## Finding the biaxial strain in the (001) plane that gives Ir (fcc) a chosen Drude plasma energy

The question for Ir (fcc) is at which biaxial strain in the (001) plane its Drude plasma energy reaches 10.357 eV, within 0.030 eV. We answer it with WC calculations in FLEUR. The geometries entering these calculations come from an earlier relaxation with PBEsol. The calculations can only be run at the following settings: -1.5, 0, +1.5 and +3 %.

The search begins at 0 %, where the value is 10.706 eV. The result is too high, but from one point we cannot yet see the direction. A second run at +1.5 % gives 10.569 eV. From a straight line through the two latest points, the target should lie near +3.8 %. The closest setting available, +3 %, yields 10.363 eV. This agrees with the target within the tolerance, which concludes the search.